The question is which biaxial strain in the (100) plane brings the in-plane stress of MgZnO2 (P-4m2) to −2.2 GPa, within 0.4 GPa. Calculations with PBEsol in VASP answer it. Runs are possible only at -2, -1, +1 and +2 %.

The search starts at +1 %. The result is 2.2 GPa. So far the result is too high. Since more stretching needs more tensile stress, the next setting is −2 %. It gave −4.2 GPa. A straight line through the last two results points to roughly −1.1 %. The next run uses −1 %, the nearest setting. It yields −2.1 GPa. This is within the tolerance. The search ends.